### Setting the uniaxial stress of YTaO4 (P2/c) by strain along [010] under uniaxial stress

At which strain along [010] under uniaxial stress does the uniaxial stress of YTaO4 (P2/c) reach 1.631 GPa, within 0.200 GPa? PBE calculations in VASP 6.6.1 are used to find out. Runs are available only at -2, -1, +1 and +2 %.

A first calculation at +1 % yields 0.941 GPa. The current value is too low, and more stretching needs more tensile stress. This points to +2 % as the next setting. It gives 1.622 GPa. The value falls inside the tolerance, and the search ends here.